Which of these 12 crystals that contain nitrogen comes to an effective hole mass of 0.619 mₑ, within 0.010 mₑ? Each is calculated in turn with WC using FLEUR MaX-R8.1. The geometries come from an earlier relaxation with PBE. Known from earlier work, the band gap of each candidate is shown below.

| candidate | band gap (eV) |
|---|---|
| Y2ScInN4 (I4/mmm) | 0.44 |
| Hf3N4 (Fd-3m) | 0.84 |
| ZnSiN2 (R-3m) | 2.09 |
| YAlN2 (P3m1) | 1.89 |
| Al2PN (P-4m2) | 1.29 |
| YScAlN3 (P3m1) | 0.31 |
| Sc4GaN5 (C2/m) | 0.40 |
| ScAlIn2N4 (P2/m) | 0.73 |
| YScAlN3 (Pmmm) | 0.49 |
| ZnGeN2 (R-3m) | 0.62 |
| Sc2AlInN4 (P3m1) | 1.59 |
| ScAl2GaN4 (P3m1) | 2.73 |

Earlier results for crystals that contain nitrogen show that those with a larger band gap mostly have a larger effective hole mass. This guides the choice among the candidates. The first candidate is ZnSiN2, with an effective hole mass of 0.672 mₑ. The last value is too high. A smaller band gap points to YAlN2, at 1.89 eV, which gives 1.714 mₑ. The result for YAlN2 moved away from the target, against the rule of thumb. So the band gap is not all that counts, and the search continues. To lower the result, we choose YScAlN3 (P3m1), whose band gap of 0.31 eV is smaller. The calculation gives 0.422 mₑ. The last two results, joined by a straight line, reach the target at a band gap of about 0.55 eV. Next comes YScAlN3 (Pmmm), the closest left at 0.49 eV, which gives 0.410 mₑ. Against the rule of thumb, YScAlN3 (Pmmm) lies further from the target. Other factors than the band gap play a part, and we go on. To raise the result, we choose Hf3N4, whose band gap of 0.84 eV is larger. The calculation gives 0.622 mₑ. This crystal is therefore the one sought, and the search ends after five runs.